Finding the biaxial strain in the (11-20) plane that gives In2O3 (R-3c) a chosen minimum direct gap

This entry seeks the biaxial strain in the (11-20) plane at which In2O3 (R-3c) has a minimum direct gap of 1.07 eV. A deviation of 0.01 eV is accepted. The runs use PBEsol in FLEUR. These calculations start from structures relaxed with r2SCAN. Runs are available only at the following settings: -1.5, -0.75, 0, +0.75 and +1.5 %.

Starting at 0 % gives a value of 1.17 eV. This is too high. One run does not show which way to go. A second run at -0.75 % gives 1.20 eV. The value moved away from the target. A run at +0.75 %, on the other side, is made next. Its result is 1.11 eV. A linear estimate from the last two runs puts the target near +1.42 %. The run is made at +1.5 %, the closest setting. The result is 1.04 eV. Between +0.75 % and +1.5 % there is no further setting. Their results enclose the target of 1.07 eV. Each misses the tolerance. The best available result is 1.04 eV, from +1.5 %. Interpolating linearly gives about +1.18 % for the target.